The aim is to find the strain along [100] under uniaxial stress at which Ti3WSi8 (Amm2) has a volume per atom of 14.402 Å³, within 0.007 Å³. Each run is a PBE calculation in the unnamed code. The available settings are -1, 0, +1 and +2 %, and no others can be run.

The search starts at 0 %. The result is 14.300 Å³. So far the result is too low. It is known that stretching a crystal usually gives it more volume. This points to +1 % as the next setting, which gives 14.349 Å³. A linear estimate from the last two runs points to about +2.1 %. The closest setting on offer is +2 %. It gives 14.399 Å³. That lies within the tolerance around the target of 14.402 Å³. The search stops here.